This search covers 14 crystals that contain molybdenum. The target density is 13.22 g/cm³, with a tolerance of 0.30 g/cm³. One candidate at a time is calculated with LDA, using VASP 6.6.1. The table below lists the mean atomic mass of each candidate. These values are already known.

| candidate | mean atomic mass (u) |
|---|---|
| AlCo6Mo (P4/mmm) | 60 |
| NbMoCN (Pm) | 54 |
| NbMo (P4/mmm) | 94 |
| ZrMo4N5 (Immm) | 55 |
| AlIrWMo (Pmmm) | 125 |
| Mo2GeC (P3m1) | 69 |
| TaWMoAs3 (Amm2) | 114 |
| NbMo2Si6 (C222) | 50 |
| ZrMoN2 (P-6m2) | 54 |
| CaMoSe2Cl (I-4m2) | 66 |
| TaCuWMo3 (R3m) | 119 |
| V4WMoO16 (C2) | 34 |
| Mo2TeSe3 (P3m1) | 93 |
| ZrRu2MoN2 (P4mm) | 70 |

Earlier results for crystals that contain molybdenum help here. In them, mean atomic mass and density mostly increase together. The choice of candidate follows from this.

First, NbMo2Si6 is calculated. Its density is 6.22 g/cm³.

This is below the target. A higher mean atomic mass should help. TaCuWMo3 has a mean atomic mass of 119 u, and its result is 13.09 g/cm³.

This value is close enough to 13.22 g/cm³. The search is complete after two runs.